In this example we search 13 crystals that contain sodium for a formation energy of -1.57 eV/atom, allowing 0.09 eV/atom, and we calculate the formation energy of one candidate at a time with PBEsol in VASP.

The table below gives the mean nearest-neighbour distance of every candidate, taken from earlier calculations.

| candidate | structure | mean nearest-neighbour distance (Å) |
|---|---|---|
| NaTa3O8 | Pmmn | 1.904 |
| Cs3NaF4 | Pm-3m | 2.896 |
| Na3SbO4 | I-43m | 2.116 |
| Na2Te3 | Cmce | 3.089 |
| NaDyPd6O8 | Pm-3 | 2.081 |
| CsNaSn2Cl6 | P4/mmm | 2.949 |
| Na3LiTa4O12 | R32 | 2.044 |
| NaLiAg6I8 | F-43m | 2.808 |
| NaBiTe2 | Fdd2 | 3.029 |
| NaLiB2F8 | Amm2 | 1.533 |
| CsNaSeO4 | P-3m1 | 1.975 |
| NaLaAu4O8 | I-4 | 2.076 |
| Na10In2Se3S5 | P1 | 2.646 |

For crystals that contain sodium, earlier results suggest that the mean nearest-neighbour distance and the formation energy tend to rise together: a larger mean nearest-neighbour distance mostly comes with a higher formation energy. This helps us choose among the candidates.

The first candidate is NaTa3O8, and the calculation gives a formation energy of -2.79 eV/atom. As the last result is too low, we pick Na10In2Se3S5, whose mean nearest-neighbour distance of 2.646 Å is larger, and find -1.00 eV/atom. Since the result is too high, Na3SbO4 comes next. Its mean nearest-neighbour distance of 2.116 Å is smaller. The calculation gives -1.52 eV/atom. This crystal thus meets the target of -1.57 eV/atom within the tolerance, and the search is complete after three runs.